Searching crystals of space group Cm that contain boron for a target maximum atomic spin moment

The question is which of 10 crystals of space group Cm that contain boron has a maximum atomic spin moment of 2.5 μB, within 0.1 μB. The maximum atomic spin moment is calculated with PBE in VASP, one candidate at a time. Earlier calculations give the mean nearest-neighbour distance for every candidate. They are listed here.

| candidate | mean nearest-neighbour distance (Å) |
|---|---|
| Fe3NiB4 | 1.964 |
| Sc3MnBC3 | 1.894 |
| FePtB | 2.067 |
| FeNiB | 2.117 |
| FeCoB | 2.113 |
| MnFe2CoB2 | 2.130 |
| FePdB | 2.139 |
| FeCoNi2B4 | 1.950 |
| Sc3FeBC3 | 1.883 |
| FeCo2NiB2 | 2.119 |

The choice of candidate relies on earlier results for crystals of space group Cm that contain boron. In those results, the maximum atomic spin moment is mostly larger where the mean nearest-neighbour distance is larger.

For FeCoNi2B4, the first candidate, the maximum atomic spin moment is 1.2 μB.

The value is too low. The next crystal, FePdB, has a larger mean nearest-neighbour distance of 2.139 Å. The result is 2.4 μB.

The result is within the tolerance of the target. This crystal is the answer, found after two runs.